# Tuning the electron affinity of SiO2 (P4_12_12) by varying the thickness of a film with (001) faces

In this example, the thickness of a film with (001) faces is sought at which the electron affinity of SiO2 (P4_12_12) reaches 4.143 eV, within 0.010 eV. The question is answered by calculations with HSE06 in VASP 6.6.1. A different method, PBE, had been used to relax the crystal structures before these calculations were made. It should be kept in mind that runs are possible at 5.3, 7.1, 8.9 and 10.7 Å and at no other settings.

The first run is made at 7.1 Å, and a value of 4.195 eV is obtained. Since the value is too high and the right direction is not yet known, a second run is made at 10.7 Å. This gives 4.063 eV. The target lies between the results at 7.1 Å and 10.7 Å, so the next run is made at 8.9 Å, between the two. It gives 4.142 eV. The target is therefore met within the tolerance, and the search ends here after three runs.